Which of 9 crystals of space group Amm2 that contain phosphorus has a band gap of 0.669 eV, within 0.050 eV? The band gap is calculated for one candidate at a time with PBE in GPAW 26.7.0. The crystal structures were relaxed with PBEsol before these calculations.

Below, each candidate appears with its known mean atomic mass.

```
candidate    mean atomic mass (u)
Ga4AsP3                        56
GaIn3P4                        67
TaPb2PO6                       72
Ba2Fe4P3Br3                    69
AlGa3AsP3                      50
Au4SiPbP4                     115
Ga4As3P                        67
In4AsP3                        78
Al2Ga2As3P                     56
```

For crystals of space group Amm2 that contain phosphorus, earlier results point to a trend: a higher mean atomic mass mostly comes with a smaller band gap. The choice of candidates follows it.

The search begins with Au4SiPbP4, which gives 0.000 eV. The next candidate, In4AsP3, has a lower mean atomic mass (78 u), as the last result was too low. It gives 0.360 eV. With the value below the target, GaIn3P4 is tried next for its lower mean atomic mass of 67 u. The result is 0.643 eV. With this crystal found, the search is complete after three runs.